Runs with r2SCAN in VASP determine at which biaxial strain in the (001) plane the density of Ti3NbSi2Ge2 (Pmm2) comes to 5.730 g/cm³, within 0.008 g/cm³. Calculations are available only at -0.8, 0, +0.8 and +1.6 %.

A first run at 0 % gives 5.780 g/cm³.

The current value is too high, and stretching a crystal usually lowers its density. The search therefore moves to +1.6 %, which yields 5.669 g/cm³.

A straight line through the last two runs reaches the target at about +0.72 %. The nearest available setting, +0.8 %, gives 5.726 g/cm³.

With the target of 5.730 g/cm³ met within tolerance, no further run is needed. The search took three runs.